Among 13 crystals that contain gallium, we searched for one with a band gap of 0.914 eV, within 0.200 eV, calculating one candidate at a time with Quantum ESPRESSO 7.5 at the LDA level. Prior to these calculations, all structures were relaxed with PBE. The mean atomic mass of each candidate, which was already known, is listed in the following table.

| candidate | structure | mean atomic mass (u) |
|---|---|---|
| GaSe | NiAs type | 74 |
| AlGa2As3 | Imm2 | 65 |
| GaPO4 | I-4 | 27 |
| BaNaGa3P4 | P-43m | 55 |
| GaCo4Ge3 | Pmc2_1 | 65 |
| Ga2AsP | R3m | 61 |
| Ga2PN | P-4m2 | 46 |
| AlGa3SbN3 | P3m1 | 50 |
| AlGaBiAs | Pmm2 | 95 |
| Na2GaCoO4 | P-3m1 | 30 |
| AlGaCu2Se4 | I-4 | 67 |
| YSc2GaN4 | I-4m2 | 38 |
| LiGaF4 | R-3m | 25 |

Among crystals that contain gallium, a higher mean atomic mass has mostly gone with a smaller band gap in earlier results, and the choice of candidates is guided by this.

1. The search starts with AlGaCu2Se4, which yields a band gap of 0.226 eV.
2. The value lies below the target, and the next candidate, BaNaGa3P4, has a lower mean atomic mass of 55 u. It yields 0.000 eV.
3. For BaNaGa3P4, the result moved away from the target rather than toward it, indicating that more than the mean atomic mass is at play. Since the result falls short of the target, we moved to a lower mean atomic mass and calculated Ga2PN (46 u), obtaining 0.000 eV.
4. Being too low, this led us to a candidate with a lower mean atomic mass, namely Na2GaCoO4 (30 u), for which the calculation gives 0.936 eV.

As this value agrees with 0.914 eV within the tolerance, this is the crystal sought, and the search ends here.